Using tblite and GFN1-xTB, the maximum zone-centre phonon frequency without LO shift is calculated for candidates from a set of 12 crystals that contain tungsten, one at a time, until a value within 8.0 cm⁻¹ of 259.8 cm⁻¹ is found. The mean atomic mass of each candidate is already known and is listed below.

| candidate | mean atomic mass (u) |
|---|---|
| WMoSe2S2 (P3m1) | 84 |
| ZrTaW2S8 (Pmm2) | 75 |
| TiW2MoS8 (Pmm2) | 64 |
| HfW3S8 (P-6m2) | 82 |
| W2Mo2TeS7 (P3m1) | 76 |
| WSeS (P-6m2) | 98 |
| TaWMo2Se8 (Cm) | 99 |
| Ru11W (R32) | 108 |
| TaW2MoS8 (P3m1) | 75 |
| NbWMo2Se8 (P3m1) | 92 |
| TiW6 (Fmmm) | 164 |
| TaW6 (Fmmm) | 183 |

Selection rule, valid for crystals that contain tungsten: a higher mean atomic mass mostly indicates a lower maximum zone-centre phonon frequency without LO shift, according to earlier results.

For WSeS, the first crystal calculated, the maximum zone-centre phonon frequency without LO shift comes out as 444.1 cm⁻¹. Since the value exceeds the target, the search moves to a higher mean atomic mass. TaW6, at 183 u, gives 255.4 cm⁻¹. The result agrees with the target of 259.8 cm⁻¹ within the tolerance. This crystal is therefore the one sought, found after two runs.